We want the lattice parameter c of Ga4GeSb2Te (I-42m) to be 12.1513 Å, within 0.0030 Å. The question is which share of Ga replaced by Al gives this. Calculations with r2SCAN in the unnamed code answer it. Calculations are available only at 0, 25, 50, 75 and 100 %.

The first run is at 50 %. It gives 12.1410 Å. Too low. With one point we cannot tell which way to move. So we try 75 %. The result is 12.1512 Å. The result lies within the tolerance. We are done after two runs.